At which share of Se replaced by S does AlAgSe2 (I-42d) reach a density of 4.855 g/cm³, within 0.050 g/cm³? We answer this with PBEsol calculations in VASP. The available settings are 0, 25, 50, 75 and 100 %, and runs are limited to these.

At 50 %, the first result is 4.584 g/cm³. That is too low, and one run does not show which way to go, so a second run follows at 25 %. It gives 4.846 g/cm³. This lies within the tolerance of the target, so the search ends after two runs.